Calculations with PBE, performed in VASP 6.6.1, are used to find the biaxial strain in the (0001) plane at which AlBN2 (R3m) has an in-plane stress of -5.73 GPa, allowing a deviation of 0.60 GPa. Calculations are available only at the settings -1, -0.5, +0.5 and +1 %.

The initial run is made at +0.5 % and gives 2.72 GPa.

At this stage the value was too high. It is known that more stretching needs more tensile stress. The search therefore turned to -1 %, and the result was -5.83 GPa.

The result falls within the tolerance, which ends the search after two runs.